Question: which of 9 crystals of space group P6_3/mmc has a minimum direct gap of 1.0 eV, within 0.1 eV? The minimum direct gap is calculated one candidate at a time with WC in Elk. Before the calculations, each structure was relaxed using PBEsol.

Candidates with their known mean atomic mass:

| candidate | mean atomic mass (u) |
|---|---|
| K3P | 37.07 |
| NaH | 12.00 |
| KZnAs | 59.80 |
| ScN | 29.48 |
| LiH | 3.97 |
| CuBr | 71.72 |
| Li3P | 12.95 |
| Na3P | 24.99 |
| Si | 28.09 |

Among crystals of space group P6_3/mmc, a higher mean atomic mass has mostly gone with a smaller minimum direct gap in earlier results. The search uses this to pick candidates.

Starting with CuBr: 0.4 eV. Too low, so a crystal with a lower mean atomic mass is next: KZnAs (mean atomic mass 59.80 u). It gives 0.4 eV. Too low. K3P, whose mean atomic mass is 37.07 u, is lower in mean atomic mass and gives 0.4 eV. To bring the value up, Si is chosen for its lower mean atomic mass (28.09 u). Result: 1.0 eV. The result is close enough to 1.0 eV, and the search ends with this crystal.